**Target change in volume per atom of CaSnB2O6 (R-3): search over the pressure**

The aim is to find the pressure at which the change in volume per atom of CaSnB2O6 (R-3) reaches −3.6 % within 0.4 %. Each run uses PBE in VASP. Only the settings 4, 8, 12 and 16 GPa are available for calculation.

At 16 GPa, the first run yields −10.7 %. At the starting setting, which lies at one end of the range, the value came out too low. All remaining candidates lie on one side of this setting. Of these, 8 GPa was run next. Its result is −6.2 %. The last two runs, joined by a straight line, point to about 3.4 GPa. The closest available setting, 4 GPa, gives −3.4 %. The deviation from −3.6 % is within the tolerance. In total, the search took three runs.

The following table gives every run described above, in the order of execution.

```
pressure (GPa)  change in volume (%)
16                             −10.7
8                               −6.2
4                               −3.4
```